Screening of crystals of space group P2_1/c for a given shear modulus

Calculations with SevenNet-0 in SevenNet were used to find which of 13 crystals of space group P2_1/c has a shear modulus of 23.3 GPa, within 2.0 GPa. We calculated one candidate at a time.

Earlier calculations provide the mean nearest-neighbour distance for every candidate. These values are given in the following table.

```
candidate   mean nearest-neighbour distance (Å)
Rb2BaSrBr6                                 3.19
Mg3N2O8                                    1.53
NiPdGe2                                    2.43
MgCoTe4                                    2.65
HfMoO4                                     2.05
LuScAl2Se6                                 2.54
La2ScInO6                                  2.19
LuScAl2S6                                  2.39
TiTaO4                                     2.01
NbRuO4                                     2.04
Sr2HfNbO6                                  2.17
HfTaO4                                     2.06
GeSnN2                                     1.93
```

Among crystals of space group P2_1/c, a larger mean nearest-neighbour distance mostly goes with a lower shear modulus, according to earlier results. We use this to guide the search.

The first calculation, for LuScAl2S6, gave 29.6 GPa.

To lower the result, the next candidate needed a larger mean nearest-neighbour distance. LuScAl2Se6, with 2.54 Å, gave 22.5 GPa.

It is therefore the crystal that was looked for. The search required two runs.